**A crystal with the wanted volume per atom among crystals of two elements**

Which of 14 crystals of two elements reaches a volume per atom of 25.6 Å³, within 0.6 Å³? We compute candidates one by one using PBEsol in VASP 6.6.1. Known beforehand for all candidates, the mean atomic mass is:

| candidate | structure | mean atomic mass (u) |
|---|---|---|
| InTl | R-3m | 159.6 |
| InSb2 | P6/mmm | 119.4 |
| Ni3Sb4 | C2/m | 94.7 |
| La3Ir2 | R-3 | 160.2 |
| Ni4O5 | Cmcm | 35.0 |
| Ge7Sn3 | R3m | 86.5 |
| PbF2 | Pnma | 81.7 |
| Pd2As | P-62m | 95.9 |
| SbP | R3m | 76.4 |
| InCu5 | P-6m2 | 72.1 |
| CsO | P6_3/mmc | 74.5 |
| Nb5W | P2/m | 108.1 |
| HgS | R3m | 116.3 |
| Co2Cu | I4/mcm | 60.5 |

Within crystals of two elements, earlier results show that a higher mean atomic mass mostly means a larger volume per atom. The search relies on this rule for these crystals only.

Ni3Sb4 goes first, with a volume per atom of 18.2 Å³.

Too low. We pick InSb2 with a higher mean atomic mass of 119.4 u and obtain 26.9 Å³.

We fit a straight line to the last two results and find a mean atomic mass of about 115.7 u. Among the rest, HgS (116.3 u) is nearest. It gives 25.5 Å³.

The result meets the target of 25.6 Å³, so this crystal is the answer.